### A target band gap among crystals that contain potassium

The aim is to find, among 10 crystals that contain potassium, a crystal whose band gap is 0.6 eV within 0.1 eV. Each candidate is calculated in turn with PBE in FLEUR. The structures used here had earlier been relaxed with PBEsol.

The table gives the mean atomic mass, already known, for every candidate.

```json
[
  {"candidate": "KAlAgF5", "structure": "Pmmm", "mean atomic mass (u)": 33.6},
  {"candidate": "K2CuPCl6", "structure": "Fm-3m", "mean atomic mass (u)": 38.5},
  {"candidate": "KScTi2O6", "structure": "I-42m", "mean atomic mass (u)": 27.6},
  {"candidate": "K2BaSnO4", "structure": "C2/m", "mean atomic mass (u)": 49.8},
  {"candidate": "K2InAgCl6", "structure": "Fm-3m", "mean atomic mass (u)": 51.4},
  {"candidate": "K5Sr2Sb3", "structure": "I4/mmm", "mean atomic mass (u)": 73.6},
  {"candidate": "KBaH3", "structure": "cubic perovskite", "mean atomic mass (u)": 35.9},
  {"candidate": "KTlO2", "structure": "R-3m", "mean atomic mass (u)": 68.9},
  {"candidate": "CsKInAgCl6", "structure": "F-43m", "mean atomic mass (u)": 60.7},
  {"candidate": "KLaAsCl", "structure": "R3m", "mean atomic mass (u)": 72.1}
]
```

The choice rests on earlier results for crystals that contain potassium, in which a higher mean atomic mass mostly comes with a smaller band gap.

First up is KAlAgF5, with a result of 3.2 eV. Too high, so the search moves to a higher mean atomic mass. K5Sr2Sb3, at 73.6 u, gives 0.6 eV. Its result matches the target of 0.6 eV within the tolerance, and the search stops after two runs.